The aim here is to find the share of W replaced by Mo at which W2SeS3 (single layer) attains a lattice parameter b of 10.8982 Å, to within 0.0010 Å. The answer comes from calculations with LDA, run in GPAW. Within this study, a crystal can be computed at 0, 25, 50, 75 and 100 % only.

Starting at 0 % gives a value of 10.9047 Å. Since the first run already used an extreme setting and its result came out too high, there was no choice about the direction of the next step. That step was 50 %, with a result of 10.8984 Å. This meets the target within the tolerance, and two runs were needed in all.